Finding the biaxial strain in its plane at which ZnCd2Cl6 (single layer) reaches a target electron affinity

Our aim is to find the biaxial strain in its plane at which ZnCd2Cl6 (single layer) has an electron affinity of 3.995 eV, within 0.010 eV. To this end we carry out a series of WC calculations in SIESTA 5.4.2. Here the choice is limited: a run can be performed at 0, +1.2, +2.4 and +3.6 %, and at no other setting.

At 0 %, the first calculation gives a value of 3.711 eV.

A value that is too low at an end of the range tells us which way to go, since settings exist on one side only. The next step is +1.2 %, and this run gives 3.803 eV.

A straight line through the last two runs reaches the target at about +3.7 %. The nearest available setting is +3.6 %, which gives 4.000 eV.

The result therefore lies close enough to the target of 3.995 eV, and we stop after three runs.